Target for MgTi2O5 (Cmcm): lattice parameter b of 9.9454 Å, tolerance 0.0200 Å. The setting varied is pressure. Calculations use rigid-ion Morse in LAMMPS. Only 0, 3, 6 and 9 GPa are open for calculation.

First run at 0 GPa gives 10.0661 Å.

Current result: too high. Because pressure usually shortens the lattice parameters, 3 GPa is the setting to try next. The run gives 9.9821 Å.

Right direction, not far enough. Next run at 9 GPa: 9.8384 Å.

Between 3 GPa and 9 GPa the target is crossed, so 6 GPa is tried: 9.9068 Å.

The search ends without a match. The target of 9.9454 Å falls between the results for 3 GPa and 6 GPa, two neighbouring settings, and both miss the tolerance. 3 GPa comes closest, with 9.9821 Å. Linear interpolation puts the target near 4.5 GPa.

The table below lists every run from this entry in order of execution.

| pressure (GPa) | b (Å) |
|---|---|
| 0 | 10.0661 |
| 3 | 9.9821 |
| 9 | 9.8384 |
| 6 | 9.9068 |